This search asks at which pressure Al3Cu3N2F6 (P-4m2) reaches a density of 4.93 g/cm³, within 0.02 g/cm³. UPET 0.3.1 with PET-MAD-S 1.6 supplies the values. The available runs use 0, 2, 4 and 8 GPa, and nothing lies in between.

A first run at 0 GPa returns 4.76 g/cm³.

So far the value is too low. We know that pressure raises the density. This points to 4 GPa as the next setting, and it yields 4.93 g/cm³. This meets the target of 4.93 g/cm³ within the tolerance, after two runs in total.